Tuning the mean nearest-neighbour distance of Fe2GeP (P-6m2) by pressure

Target: a mean nearest-neighbour distance of 2.267 Å within 0.002 Å for Fe2GeP (P-6m2). Variable: pressure. Calculations: PBEsol, GPAW 26.7.0. Restriction: the setting is limited to 0, 2.5, 5, 7.5 and 10 GPa.

Run 1 (2.5 GPa): 2.279 Å.

Result so far: too high. Known relation: pressure usually brings the atoms closer together. Next setting accordingly: 7.5 GPa. Value: 2.262 Å.

A straight line through the last two runs reaches the target at about 6.0 GPa. The nearest available setting is 5 GPa, which gives 2.270 Å.

Between 5 GPa and 7.5 GPa there is no further setting, and the target of 2.267 Å lies between their results. Neither result is within the tolerance. The best available is 5 GPa, which gives 2.270 Å. Interpolating linearly gives an estimate of about 5.9 GPa for the target.